The question considered here is which of 8 crystals that contain barium reaches a band gap of 4.163 eV to within 0.200 eV. Calculations in VASP 6.6.1 with vdW-DF-cx address it, candidate by candidate. The crystal structures used in these calculations had previously been relaxed with PBEsol.

The following table lists the known mean atomic mass of each candidate.

| candidate | structure | mean atomic mass (u) |
|---|---|---|
| Ba4Si3GeO12 | P1 | 45 |
| Ba5P4 | Pnma | 90 |
| BaSrRu2O6 | Fm-3m | 52 |
| BaSrZrTiO6 | Pmm2 | 46 |
| Ba4SiGe3O12 | P1 | 49 |
| BaZrO3 | I4/mcm | 55 |
| BaPd2As2 | I4/mmm | 100 |
| BaGeO3 | P2_12_12_1 | 52 |

For crystals that contain barium, previous results suggest that the mean atomic mass and the band gap tend to move in opposite directions: those with a higher mean atomic mass mostly have a smaller band gap. This serves as a guide in the present search.

The first candidate is BaSrRu2O6, with a band gap of 0.000 eV.

Since the result falls short of the target, the next candidate is chosen with a lower mean atomic mass. This is BaSrZrTiO6, with a mean atomic mass of 46 u, and its calculation yields 2.335 eV.

To raise the result, a candidate with a lower mean atomic mass is selected, namely Ba4Si3GeO12 (45 u). It yields 4.294 eV.

The result matches the target of 4.163 eV within the tolerance, so this crystal is identified as the one sought.